Which of 15 crystals of 5 elements has a formation energy of -3.04 eV/atom, within 0.10 eV/atom? We calculate the formation energy with r2SCAN in VASP 6.6.1, one candidate at a time. The next table collects the mean nearest-neighbour distance for each candidate, as found in earlier calculations.

| candidate | structure | mean nearest-neighbour distance (Å) |
|---|---|---|
| Ti2TaNbCu2Ru2 | Pmmm | 2.673 |
| LuAl2CNO | R-3m | 1.986 |
| Al2In4B2SbAs7 | Amm2 | 2.348 |
| LaScTiSnO6 | F-43m | 2.126 |
| Al2Ga3InP3N3 | P31m | 2.079 |
| Na2SnBiAsS6 | P3 | 2.520 |
| AlGa2In2AsP4 | Cm | 2.414 |
| La6Ag2SiGeS14 | P3 | 2.450 |
| Hg2GeSnAs2P2 | C2 | 2.455 |
| LaScCu2Te2O2 | P4mm | 2.427 |
| CsRbAgSbCl6 | F-43m | 2.873 |
| CuAgHgSnSe4 | Aem2 | 2.507 |
| CdCuSiGeO6 | R3 | 1.869 |
| KCaNbWO6 | F-43m | 2.135 |
| Sr4MgCdSi4O14 | P-4 | 1.804 |

Earlier results for crystals of 5 elements show that those with a larger mean nearest-neighbour distance mostly have a higher formation energy. We use this to guide the choice. First we calculate AlGa2In2AsP4, which gives a formation energy of -0.47 eV/atom. We need a lower value, so we choose Sr4MgCdSi4O14, with a smaller mean nearest-neighbour distance of 1.804 Å. Its result is -3.12 eV/atom. With this crystal the search is complete after two runs, since it is the one we are looking for.